Our goal is a density of 3.91 g/cm³ for KLaO2 (P6_3/mmc), within 0.01 g/cm³, and the setting we can change is the pressure. We find it by running SevenNet-0 calculations in SevenNet. It helps to know from the start that runs are possible only at 0, 0.5, 1 and 1.5 GPa and at no setting in between.

To start, we run the calculation at 0.5 GPa. It gives 3.93 g/cm³.

At this point the result is too high. Here a basic fact helps us: pressure raises the density. Following it, we choose 0 GPa for the next run and obtain 3.91 g/cm³. Because this is within the tolerance, the search is finished after two runs.